## Crystals of four elements: selection by volume per atom

Which of 12 crystals of four elements has a volume per atom of 20.3 Å³, within 0.8 Å³? To answer this, the volume per atom is computed with PET-OMAD-S, using UPET, for one candidate at a time.

The following table gives the known mean atomic mass of every candidate.

| candidate | structure | mean atomic mass (u) |
|---|---|---|
| YSc2AlN4 | Cccm | 32.73 |
| Cd2HgSeS2 | P3m1 | 94.75 |
| Mg4Te2SeS | Amm2 | 57.93 |
| MgZn2SeS2 | P3m1 | 49.69 |
| AlGa2InS6 | Cm | 47.36 |
| Cs2YAsSe | P-6m2 | 101.72 |
| In3CuSb2Te2 | P-4m2 | 113.34 |
| BaHf2PbO6 | P4/mmm | 79.75 |
| Al2Ga4AsP5 | Pmm2 | 46.89 |
| Ga2SbAs2P | Cm | 73.67 |
| Ba2TiVS6 | P-3m1 | 56.58 |
| ScAlInN3 | Cm | 38.13 |

The choice is guided by earlier results for crystals of four elements, in which a higher mean atomic mass was mostly accompanied by a larger volume per atom.

Starting with In3CuSb2Te2, the search obtains a volume per atom of 32.1 Å³. Because the last result is too high, the search moves to a crystal with a lower mean atomic mass, namely Ga2SbAs2P (73.67 u). The result is 23.7 Å³. A straight line fitted to the previous two results reaches the target at a mean atomic mass of about 57.61 u. Of those not yet calculated, Mg4Te2SeS (57.93 u) comes nearest and yields 28.5 Å³. The result for Mg4Te2SeS moved away from the target, against the rule of thumb, so the mean atomic mass is not the only factor that matters. The search continues. Since the result is above the target, a crystal with a lower mean atomic mass is chosen next. This is YSc2AlN4, whose mean atomic mass is 32.73 u, and its result is 11.4 Å³. From the last two results, a linear estimate puts the target at a mean atomic mass of about 45.85 u. The best match among the remaining candidates is Al2Ga4AsP5, with 46.89 u. It gives 20.6 Å³. Since this result is within the tolerance of the target value, the search among the candidates is complete.